## Identification among films that contain nickel of a crystal with a given net spin moment per atom

Which of 9 films that contain nickel has a net spin moment per atom of 1.2 μB, to within 0.1 μB? Candidates are calculated one after another with vdW-DF-cx in SIESTA 5.4.2. All structures used here were previously relaxed with PBE. For each candidate, the density of states near the Fermi level is available from earlier work and appears in the table below.

| candidate | crystal structure | film | DOS within 0.2 eV of the Fermi level (states/eV per atom) |
|---|---|---|---|
| NiPt(11-20) | WC type | 8.2 Å | 1.696 |
| FeNi3(111) | Cu3Au type | 8.2 Å | 0.869 |
| NiO(001) | rock salt | 6.3 Å | 0.959 |
| Fe3Ni2(001) | Immm | 13.3 Å | 0.936 |
| CoNiPt(001) | P2/m | 6.4 Å | 1.338 |
| Ni2Pd(11-20) | P-3m1 | 4.0 Å | 1.834 |
| FeNi(11-20) | WC type | 8.8 Å | 1.027 |
| Ni3Pt2(001) | C2/m | 12.6 Å | 1.611 |
| NiPd(001) | Pmmn | 16.2 Å | 1.764 |

Among films that contain nickel, earlier results indicate that a higher density of states near the Fermi level mostly goes with a smaller net spin moment per atom. The choice of candidates follows this trend.

Calculated first, NiO(001) gives a net spin moment per atom of 0.6 μB. Too low. The search turns to FeNi3(111), whose density of states near the Fermi level of 0.869 states/eV per atom is lower, and finds 1.2 μB. This lies within the tolerance around the target of 1.2 μB, so this crystal is the one sought. The search required two runs.